A search was made for the pressure at which the volume per atom of BeSe (zinc blende) equals 15.398 Å³ to within 0.100 Å³, using PBE as implemented in VASP. Only the settings 0, 3, 6 and 12 GPa can be examined, as the runs are restricted to these values.

The search begins at 3 GPa, where the value is 16.754 Å³. It is known that pressure lowers the volume per atom. As the result so far was too high, the search continued with 6 GPa, yielding 16.217 Å³.

Drawing a straight line through the last two points suggests a setting of about 10.6 GPa. The calculation at 12 GPa, the nearest possible value, gives 15.341 Å³. That result falls within the tolerance, which brought the search to an end.